For ScTaO4 (Cmmm), where does the density hit 6.687 g/cm³, to within 0.020 g/cm³, as we vary the biaxial strain in the (001) plane? We find out with PBE in VASP 6.6.1. We're limited here, because the only settings available for a run are -3.6, -2.4, -1.2 and 0 %.

The first run is at 0 %, and it comes out at 6.580 g/cm³. The value so far is too low, and since stretching a crystal usually lowers its density, the next setting to try is -1.2 %, which gives 6.694 g/cm³. So we have hit the target of 6.687 g/cm³ within the tolerance, and it took two runs in total.